This entry determines the strain along [010] under uniaxial stress at which Nb2AsP (Imm2) attains a density of 7.000 g/cm³, within a tolerance of 0.005 g/cm³. The calculations use optB88-vdW and were run in SIESTA. The available settings are restricted to -1.5, 0, +1.5 and +3 %, and no intermediate values can be computed.

At 0 %, the starting point, the result is 7.063 g/cm³. At this stage the result is too high. It is known that stretching a crystal usually lowers its density, and the search therefore moves to +1.5 %, where the value is 7.032 g/cm³. On a linear estimate from the preceding two runs, the target should be met near +3.0 %. The next run is at +3 %, the nearest setting available, and gives 7.000 g/cm³. The result is thus close enough to the target, and the search is complete after three runs.